### The mean nearest-neighbour distance of TiSi2C3 (P3m1) as a function of pressure

Using PBEsol in VASP, I searched for the pressure that brings the mean nearest-neighbour distance of TiSi2C3 (P3m1) to 1.7959 Å, within 0.0020 Å. Runs can be done at 0, 5, 10, 15 and 20 GPa and at no other setting.

My first run was at 0 GPa. It gave 1.8443 Å.

The current value is too high. Pressure usually brings the atoms closer together, so I chose 5 GPa as the next setting. It gave 1.8306 Å.

A linear estimate from the last two runs points to about 17.7 GPa. I used 20 GPa, the closest available setting, and it gave 1.7963 Å.

Since this lies within the tolerance, no further runs were needed. The search took three runs in total.